Calculations with AM05 in SIESTA 5.4.2 were used to locate the pressure at which the lattice parameter a of ScNi2 (cubic Laves) came to 6.77 Å, within 0.01 Å. Only the settings 0, 2.5, 5 and 10 GPa were available for the calculations.

The starting point was 0 GPa, with a result of 6.80 Å. The value obtained so far was too high. Since pressure usually shortens the lattice parameters, the search moved to 5 GPa, which gave 6.74 Å. A linear estimate based on the last two runs gave about 2.5 GPa, and the next calculation was made at the nearest setting, 2.5 GPa. It gave 6.77 Å. The target of 6.77 Å was thus met within the tolerance, and no further runs were made.

The following table records every run described above, in chronological order.

| pressure (GPa) | a (Å) |
|---|---|
| 0 | 6.80 |
| 5 | 6.74 |
| 2.5 | 6.77 |